# Searching among crystals that contain lanthanum for a target band gap

Which of 12 crystals that contain lanthanum has a band gap of 3.83 eV, within 0.10 eV? To find out, the band gap was calculated for one candidate after another with r2SCAN in VASP.

The table below lists the mean nearest-neighbour distance of each candidate, taken from earlier calculations.

| candidate | mean nearest-neighbour distance (Å) |
|---|---|
| LaBi3 (Cu3Au type) | 3.541 |
| LaAlInN3 (P3m1) | 2.281 |
| Ba2LaRuO6 (P-1) | 2.160 |
| La4SeS3 (Pm-3m) | 2.971 |
| Li3LaBiP (P3m1) | 2.737 |
| La2YAl3O9 (P-3m1) | 2.025 |
| La2Sn2O7 (Fd-3m) | 2.149 |
| LaSc2TiO6 (R3) | 2.098 |
| CsLaTa2O6 (Fm-3m) | 2.211 |
| LaZnPO (P4/nmm) | 2.421 |
| La2HfS2N2 (P-6m2) | 2.489 |
| LaInO (P4/nmm) | 2.634 |

Earlier results for crystals that contain lanthanum show that those with a larger mean nearest-neighbour distance mostly have a smaller band gap, and this was used to guide the choice of candidates.

The search started with CsLaTa2O6, giving a band gap of 0.00 eV. As this is too low, a crystal with a smaller mean nearest-neighbour distance was needed, and La2YAl3O9, at 2.025 Å, gives 3.77 eV. This lies close enough to the target of 3.83 eV, so the search ended with this crystal after two runs.